# Finding the shear strain between [001] and [010] that gives Ti2SnPb3O9 (Cm) a desired minimum direct gap

At which shear strain between [001] and [010] does the minimum direct gap of Ti2SnPb3O9 (Cm) come to 2.523 eV, within 0.007 eV? We settle this by calculations with PBEsol in GPAW. Calculations are available only at the following settings: 0, +1.5, +3 and +4.5 %.

We begin at 0 % and obtain 2.576 eV. Starting at the limit of the range, the first run gave too high a value. The remaining settings all lie on one side of it. Of these, +3 % comes next. Its run gives 2.521 eV.

That is close enough to the target of 2.523 eV, and the search stops. Exactly 2.523 eV would correspond, by interpolation between the runs, to about +2.89 %.